### Search for a target minimum direct gap among crystals that contain germanium

Out of 10 crystals that contain germanium, the search looks for one with a minimum direct gap of 2.652 eV ± 0.070 eV. Each candidate is calculated in turn with revPBE in FLEUR MaX-R8.1. Before the present calculations, each structure was relaxed with PBE.

The mean atomic mass, known for all candidates, is given in the table below.

```
candidate    structure  mean atomic mass (u)
SiGe              R-3m                  50.4
SiGe3            P-4m2                  61.5
TiGe       zinc blende                  60.2
Ge3TeSeS          P3m1                  76.1
Si3Ge             P3m1                  39.2
SiGeO4            Cmmm                  27.5
Sr3GeSe           P3m1                  82.9
BaMoGeO6          P312                  44.7
SrMoGeO6          P312                  39.1
Ge2TeSe           R-3m                  88.0
```

The choice of candidate is guided by earlier results for crystals that contain germanium: where the mean atomic mass is higher, the minimum direct gap is mostly smaller. The first calculation, for SiGe3, yields 0.455 eV. This result is too low. A crystal with a lower mean atomic mass is therefore next. This is SiGeO4, with a mean atomic mass of 27.5 u. It gives 2.678 eV. The search therefore ends with this crystal, having required two runs in total.